Which of these 13 crystals that contain oxygen has a density of 4.78 g/cm³, give or take 0.20 g/cm³? We go through them one by one, computing the density with PBE+D3(BJ) in the unnamed code. We already know the mean atomic mass of all the candidates:

| candidate | mean atomic mass (u) |
|---|---|
| TaO2 (P6_3/mmc) | 70.98 |
| LaIO (P4/nmm) | 93.94 |
| Ta5NbSe3O9 (P31m) | 76.59 |
| InAgO2 (P4/mmm) | 63.67 |
| VClO (Pmmn) | 34.13 |
| MgZrO3 (P4mm) | 32.71 |
| NiO2 (Cmcm) | 30.23 |
| V2O5 (C2/m) | 25.98 |
| PbSO (P4/nmm) | 85.09 |
| MgO (P4/nmm) | 20.15 |
| CdSnO2 (P4mm) | 65.78 |
| As2O3 (P2_1/c) | 39.57 |
| SrO (P4/nmm) | 51.81 |

So, going by earlier results for crystals that contain oxygen, a higher mean atomic mass mostly means a higher density, and that is how the candidate is chosen.

The first calculation is for PbSO, and the result is 8.13 g/cm³. The result is too high, so a crystal with a lower mean atomic mass comes next: SrO, with a mean atomic mass of 51.81 u. It gives 5.16 g/cm³. Following a straight line through the last two results lands at a mean atomic mass near 47.55 u. As2O3, at 39.57 u, is the nearest remaining match, and it gives 4.17 g/cm³. We were aiming for 4.78 g/cm³, and combining everything computed so far with the rule we searched by, the wanted crystal should have a mean atomic mass between 39.57 u and 51.81 u. The trouble is that no untried candidate lies in that range. Across three runs, the closest value was 5.16 g/cm³, for SrO.